Using PBE in VASP 6.6.1, runs on Li2TaSbO6 (R3) are made at several values of pressure until the mean nearest-neighbour distance comes to 1.9701 Å, within 0.0030 Å. It should be recorded that runs were possible at 0, 3, 6, 9 and 12 GPa and at no other settings.

Starting at 0 GPa, the calculation yielded 1.9829 Å. It is known that pressure usually brings the atoms closer together. As the present value is too high, the search moved to 6 GPa, which gave 1.9556 Å. According to a linear estimate based on the last two runs, the target lies at about 2.8 GPa. The nearest possible setting is 3 GPa, and it gave 1.9706 Å. The result agrees with the target of 1.9701 Å within the tolerance, so no further runs are needed. The search took three runs.